This workflow looks for the biaxial strain in the (001) plane that brings the density of states near the Fermi level of Al4CoNiPt2 (Amm2) to 0.51 states/eV per atom, with a tolerance of 0.01 states/eV per atom. The calculations use PBEsol in VASP 6.6.1. Only the settings 0, +1.5, +3 and +4.5 % can be computed.

The search starts at +4.5 %, where the result is 0.58 states/eV per atom. With the first run at the edge of the available settings already too high, the search can only continue in one direction. It proceeds to +3 %, where the result is 0.55 states/eV per atom. From the last two runs, a linear estimate puts the target at about +1.0 %. The run is made at +1.5 %, the nearest available setting, and gives 0.51 states/eV per atom. This value matches 0.51 states/eV per atom within the tolerance, which ends the search.